## A search of crystals that contain nickel for a specified longitudinal speed of sound

The task was to identify which of 13 crystals that contain nickel has a longitudinal speed of sound of 4.6 km/s within 0.1 km/s. The longitudinal speed of sound was computed successively for individual candidates with EAM in LAMMPS 22 Jul 2025. The following table gives the mean nearest-neighbour distance of the candidates, taken from earlier calculations.

| candidate | structure | mean nearest-neighbour distance (Å) |
|---|---|---|
| Fe3Ni4Pt | Pmmm | 2.49 |
| Ni5Pd2 | Immm | 2.52 |
| Fe2CoNi4Pt | Pmmm | 2.50 |
| Fe2Ni5Pt | Pmm2 | 2.49 |
| Co3Ni5 | P2/m | 2.49 |
| Fe2Co2Ni | R3m | 2.51 |
| Fe2Ni3 | Immm | 2.50 |
| FeNi6 | C2/m | 2.49 |
| Fe3CoNi5Pt3 | Pmmm | 2.51 |
| NiAg3 | P4/mmm | 2.75 |
| Co4Ni2Cu5Pt | Pmm2 | 2.50 |
| FeCo2Ni | P-6m2 | 2.51 |
| FeNi5Pt2 | P4/mmm | 2.53 |

Among crystals that contain nickel, a larger mean nearest-neighbour distance has mostly been found together with a lower longitudinal speed of sound in earlier results, and the selection of candidates was guided accordingly.

The search started with Ni5Pd2, whose longitudinal speed of sound comes out as 4.8 km/s. The value lies above the target. The next candidate, FeNi5Pt2, has a larger mean nearest-neighbour distance of 2.53 Å and gives 4.6 km/s. As this value matches the target within the tolerance, the search ends with this crystal, after two runs in total.